How the biaxial strain in the (001) plane sets the volume per atom of ZnGeN2 (Pna2_1)

For ZnGeN2 (Pna2_1), we look for the biaxial strain in the (001) plane that brings the volume per atom to 11.04 Å³, allowing a tolerance of 0.05 Å³. Each run is a PBEsol calculation in Quantum ESPRESSO 7.5. Calculations can be run only at the settings -3, -1.5, 0, +1.5 and +3 %.

A first run at 0 % gives a value of 11.31 Å³.

We know that stretching a crystal usually gives it more volume. With the current value too high, this points to −1.5 % as the next setting, and the run there gives 11.06 Å³.

With this, the target of 11.04 Å³ is met within the tolerance, and we stop.